# Search among crystals of space group Imm2 that contain phosphorus for a target shear modulus

Which of 9 crystals of space group Imm2 that contain phosphorus has a shear modulus of 34.67 GPa, within 1.00 GPa? To answer this, I calculated the shear modulus of one candidate after another with PET-OMat-S in UPET. From earlier calculations, I have the following values of mean nearest-neighbour distance for the candidates.

| candidate | mean nearest-neighbour distance (Å) |
|---|---|
| B3SbAsP | 2.08 |
| GaIn4Sb2P3 | 2.63 |
| GaIn2Sb2P | 2.60 |
| Ga3SbAsP | 2.50 |
| Al7As2P3N2 | 2.23 |
| GaIn4As3P2 | 2.54 |
| GaIn4Bi2P3 | 2.66 |
| Al5Sb4P | 2.57 |
| GaIn4As2P3 | 2.56 |

I picked the next candidate using a trend seen in earlier results for crystals of space group Imm2 that contain phosphorus, where those with a larger mean nearest-neighbour distance mostly have a lower shear modulus.

For the first candidate, GaIn4As2P3, the calculation gives 30.77 GPa.

The value is below the target. Moving to a smaller mean nearest-neighbour distance, I calculated GaIn4As3P2, whose mean nearest-neighbour distance is 2.54 Å, and found 30.13 GPa.

Against the rule of thumb, GaIn4As3P2 moved the result away from the target. The mean nearest-neighbour distance evidently does not determine the outcome alone, and the search continued. Since the result falls short of the target, the next candidate has a smaller mean nearest-neighbour distance. I took Ga3SbAsP (2.50 Å) and obtained 35.12 GPa.

With this result, the crystal meets the target value 34.67 GPa, and no further candidates were needed.